This memo describes a search for the strain along [001] under uniaxial stress at which LaB6 (Pm-3m) has a volume per atom of 10.085 Å³, with a tolerance of 0.010 Å³. The calculations use r2SCAN in VASP 6.6.1. Only the following settings can be evaluated: -1.5, -0.75, 0, +0.75 and +1.5 %.

The search begins at 0 %, which gives 10.228 Å³. The value so far is too high. Since stretching a crystal usually gives it more volume, the next run uses -1.5 %, which gives 10.090 Å³. This satisfies the tolerance, and the search is concluded.